A target mean nearest-neighbour distance among crystals that contain indium

Using SIESTA with LDA, the workflow calculates the mean nearest-neighbour distance of 14 crystals that contain indium one by one until it finds a value of 1.93 Å, within 0.03 Å.

The following table lists the known mean atomic mass of each candidate.

```
candidate        structure  mean atomic mass (u)
In2CdTe4               I-4                 121.8
Ga2In4Sb3As3        Pmn2_1                  99.1
In3SbAs2                Cm                 102.7
InAlN2              Pmn2_1                  42.5
Sc2AlInN4            P-4m2                  36.0
Ga2In3P5             I-4m2                  63.9
InAuTeS                R3m                 117.9
InCoCuPd             F-43m                  85.9
In2Bi         antifluorite                 146.2
In2AgAuS4              I-4                  82.8
Ga3InAsN3             P3m1                  55.1
GaInN2               P-6m2                  53.1
Ga2In3AsN4             R3m                  61.5
Ga3InSbAs3              Cm                  83.8
```

For crystals that contain indium, a higher mean atomic mass has mostly been found together with a larger mean nearest-neighbour distance in earlier results. The search uses this to decide which candidate to calculate next.

The first candidate is GaInN2, whose mean nearest-neighbour distance comes out as 2.05 Å. Since the result lies above the target, a crystal with a lower mean atomic mass is taken next: InAlN2, at 42.5 u, which gives 1.94 Å. This crystal satisfies the target within the tolerance, which ends the search after two runs.